The question taken up next concerns CsPbBr2F (P4/mmm): which strain along [110] under uniaxial stress gives it a minimum direct gap of 1.293 eV, to within 0.005 eV? It is settled by calculations with LDA in GPAW. Calculations are available at -2.25, -1.5, -0.75 and 0 % and at no other settings.

The first run, at 0 %, gives 1.397 eV. Too high a value from the first run, made at the end of the available range, leaves only one direction open. The next run therefore uses −1.5 % and gives 1.327 eV. Fitting a straight line to the last two runs gives an estimate of about −2.23 % for the target. With −2.25 % as the nearest available setting, the result is 1.291 eV. Here the result agrees with the target of 1.293 eV to within the tolerance, and the search closes after three runs.